The aim is to find the biaxial strain in the (0001) plane at which the mean nearest-neighbour distance of VGe2Sb (R3m) equals 2.580 Å, within a tolerance of 0.002 Å. The calculations use LDA in CP2K. The set of settings at which calculations were possible is limited to 0, +1.2, +2.4 and +3.6 %.

The first calculation, at 0 %, gives 2.548 Å. Given that the present result is too low, and given that stretching a crystal usually moves its atoms apart, the appropriate next setting is +1.2 %. It gives 2.558 Å. On a linear estimate from the last two points, the target should be reached at roughly +3.8 %. At +3.6 %, the nearest setting available, the calculation gives 2.581 Å. Since this agrees with the target of 2.580 Å to within the tolerance, the search concludes after three runs.